# Net spin moment per atom among crystals that contain cobalt

Task: pick out, from 11 crystals that contain cobalt, one with a net spin moment per atom of 1.4 μB (within 0.1 μB). The net spin moment per atom comes from PBE runs in VASP, one crystal per run.

The table shows the volume per atom for every candidate, taken from earlier calculations.

| candidate | volume per atom (Å³) |
|---|---|
| Mn4Co4Si3Pb (Pm) | 13.16 |
| FeCo (C2/m) | 11.39 |
| HfCd8Co4 (I4/mmm) | 18.00 |
| CaCo2P2 (I4/mmm) | 14.22 |
| Co5Ru (P-3m1) | 11.50 |
| VCo2Ge (Heusler) | 12.00 |
| TaGa3Co12 (P4/mmm) | 11.70 |
| LuMn3CoC (P6/mmm) | 12.62 |
| Mn2CoPd (P4/mmm) | 13.49 |
| AlCoAgIr (F-43m) | 14.24 |
| FeCo (CsCl type) | 11.48 |

Earlier results for crystals that contain cobalt show a pattern. Those with a larger volume per atom mostly have a smaller net spin moment per atom. This guides our choice. AlCoAgIr comes first. Its net spin moment per atom is 0.3 μB. A smaller volume per atom should bring the value up. So we try Co5Ru, at 11.50 Å³. The result is 1.3 μB. That is the crystal we wanted. It took two runs.